## Setting the volume per atom of SrZrN2 (R-3m) by variation of biaxial strain in the (0001) plane

Using r2SCAN in VASP 6.6.1, runs on SrZrN2 (R-3m) are made at several values of biaxial strain in the (0001) plane until the volume per atom comes to 14.912 Å³, within 0.040 Å³. The accessible settings are limited to 0, +1.2, +2.4 and +3.6 %, and the answer is therefore confined to these values.

The series began at 0 %, with a result of 14.617 Å³. Given that stretching a crystal usually gives it more volume, a value that is too low indicates on which side the next setting should lie. Accordingly, +2.4 % was chosen and gave 15.175 Å³. A linear estimate from the last two results places the target near +1.3 %. The run at +1.2 %, the closest setting available, gave 14.896 Å³. This meets the target of 14.912 Å³: at +1.2 %, the result is 14.896 Å³. The search took three runs.

For reference, all runs are collected in the following table in chronological order.

| strain (%) | volume per atom (Å³) |
|---|---|
| 0 | 14.617 |
| 2.4 | 15.175 |
| 1.2 | 14.896 |